**Selecting a crystal from crystals of three elements by its volume per atom**

Among 14 crystals of three elements, I look for one whose volume per atom is 18.5 Å³ within 0.7 Å³. Each candidate gets its own PET-MAD-S 1.6 calculation in UPET.

The candidates and their known mean atomic mass are as follows.

```
candidate  structure  mean atomic mass (u)
Ge4PbO9           C2                  45.8
YAsO4         I4_1/a                  38.0
AgAuSn2        P-3m1                 135.6
BeAgAs      P6_3/mmc                  63.9
Na2ClF          R-3m                  25.1
Al4Cu3Pt      P4/mmm                  61.7
Si4SnC5        I-4m2                  29.1
NaInS2          R-3m                  50.5
MgZnCu          Imma                  51.1
TiCrC2          R-3m                  31.0
GeSn2Pb        P-4m2                 129.3
TiVGe2          Immm                  61.0
Ge7SnPb4        P3m1                 121.3
Sc2ZnPd      Heusler                  65.4
```

I choose the next candidate using a trend seen earlier for crystals of three elements: where the mean atomic mass is higher, the volume per atom is mostly larger as well.

The first candidate is Al4Cu3Pt, with a volume per atom of 13.4 Å³.

Since this falls short, the next candidate should have a higher mean atomic mass. I choose BeAgAs, at 63.9 u, and get 17.2 Å³.

Too low, so I move to a higher mean atomic mass and pick Sc2ZnPd (65.4 u). The result is 18.1 Å³.

The result lies within the tolerance, so this crystal is the one sought.